Finding the biaxial strain in the (0001) plane that gives TiNb3Al2C2 (P3m1) a target density

This page tracks a search for the biaxial strain in the (0001) plane that brings the density of TiNb3Al2C2 (P3m1) to 5.89 g/cm³ within 0.02 g/cm³, with each run done in UPET 0.3.1 at the PET-MAD-S 1.6 level. The calculations can only be carried out at -1.2, 0, +1.2 and +2.4 %, so the answer has to come from among these settings.

The search begins at 0 %, where the value is 5.86 g/cm³.

Our current value is too low. Physics points the way here: stretching a crystal usually lowers its density. Following that, we moved to −1.2 % and obtained 5.94 g/cm³. We have to stop here without a match. The settings −1.2 % and 0 % sit next to each other, and their results bracket the target of 5.89 g/cm³, but both miss it by more than the tolerance allows. The better one is 0 %, at 5.86 g/cm³, and a straight line between them crosses the target near −0.4 %.